## How I found the pressure for a chosen maximum zone-centre phonon frequency without LO shift in HfN (rock salt)

I wanted to find the pressure at which HfN (rock salt) has a maximum zone-centre phonon frequency without LO shift of 553 cm⁻¹, give or take 3 cm⁻¹, and used PBE in VASP to get there. Runs are only possible at 0, 5, 10 and 20 GPa, so I'll stick to those.

I started at 5 GPa and got 505 cm⁻¹. That falls short of the target. With only one run the direction is unknown, so I checked 20 GPa, which gives 551 cm⁻¹. This is close enough to 553 cm⁻¹, so no further runs were needed.